Calculations with LDA in SIESTA 5.4.2, carried out for one candidate at a time, are used to find which of 12 films that contain germanium has a minimum direct gap of 2.25 eV within 0.08 eV. Values of mean nearest-neighbour distance for the candidates, obtained in earlier calculations, are collected in the table below.

| candidate | crystal structure | film | mean nearest-neighbour distance (Å) |
|---|---|---|---|
| GeO2(0001) | – | 10 Å, O at the surface | 1.75 |
| Ge5S4O6(0001) | – | 10 Å, S at the surface | 1.89 |
| MgGeO3(001) | Pnma | 5.0 Å | 1.87 |
| GeSnO4(010) | Cmmm | 10.0 Å | 1.94 |
| MgGeAs2(110) | I-42d | 10.6 Å | 2.45 |
| CaSiGe(11-20) | R3m | 9.7 Å | 2.58 |
| VGe2Sb(11-20) | R3m | 3.6 Å | 2.41 |
| Ge2TeS(11-20) | R3m | 6.0 Å | 2.50 |
| Ge2SnTe3(11-20) | – | 13 Å, Sn at the surface | 2.87 |
| GeSnTeSe(11-20) | R3m | 6.3 Å | 2.66 |
| Ge2PbTe3(11-20) | – | 13 Å, Pb at the surface | 2.89 |
| BeGeAs2(11-20) | R3m | 7.6 Å | 2.26 |

Earlier calculations on films that contain germanium indicate that mean nearest-neighbour distance and minimum direct gap mostly move in opposite directions: a larger mean nearest-neighbour distance usually accompanies a smaller minimum direct gap. The candidates are chosen accordingly. The first candidate is GeSnO4(010), with a minimum direct gap of 0.77 eV. A result below the target calls for a crystal with a smaller mean nearest-neighbour distance. The next candidate, GeO2(0001) (1.75 Å), gives 3.56 eV. A linear estimate from the last two results puts the target near a mean nearest-neighbour distance of 1.84 Å. The nearest remaining candidate is MgGeO3(001), at 1.87 Å, which yields 2.27 eV. The result matches the target of 2.25 eV within the tolerance, so this is the crystal that was looked for.